## AlGa2As3 (Imm2): choosing the biaxial strain in the (001) plane to reach a target in-plane stress

We want to find the biaxial strain in the (001) plane at which AlGa2As3 (Imm2) has an in-plane stress of 0.85 GPa, give or take 0.20 GPa. The runs use PET-OMAD-S+D3(BJ) in UPET 0.3.1. Only the settings -2, -1, +1 and +2 % can be computed, and the search is restricted to these values.

The search begins at −1 %, with a result of −1.02 GPa.
The result so far is too low, and more stretching needs more tensile stress. On that basis the search continues with +2 %, which returns 1.85 GPa.
A linear estimate from the last two runs puts the target near +1.0 %. We run at +1 %, the closest setting available, and get 0.96 GPa.
Since this is within the tolerance, we stop here.